# Searching among crystals of four elements for a target density

We search among 11 crystals of four elements for a crystal with a density of 5.11 g/cm³, within 0.10 g/cm³. We calculate the density for one candidate at a time with PBE+D3(BJ) in VASP.

The table below lists the mean atomic mass, which we know in advance for all candidates.

| candidate | mean atomic mass (u) |
|---|---|
| Pt3Sn2Se8S2 (P-3m1) | 101.2 |
| ZrHf2SiSe8 (Amm2) | 92.3 |
| Ti2Pt3Se8S2 (P-3m1) | 91.8 |
| Hf2TeSe2S (P3m1) | 112.4 |
| ScCuI2F2 (P4mm) | 66.7 |
| TaVMo2O11 (R3m) | 40.0 |
| LiAs2HO6 (R32) | 25.4 |
| V4Te2Se3S3 (Pm) | 66.0 |
| HfReSeS3 (P3m1) | 90.0 |
| Ni3P3TeCl3 (R3) | 50.3 |
| Hf3Sn2Te4Se6 (P3m1) | 117.1 |

We select candidates using earlier results for crystals of four elements, in which a higher mean atomic mass mostly accompanies a higher density.

We start with ZrHf2SiSe8 and obtain a density of 6.20 g/cm³.

Since the result is too high, the next candidate has a lower mean atomic mass. ScCuI2F2 (66.7 u) gives 5.20 g/cm³.

This makes it the crystal sought, and the search stops here.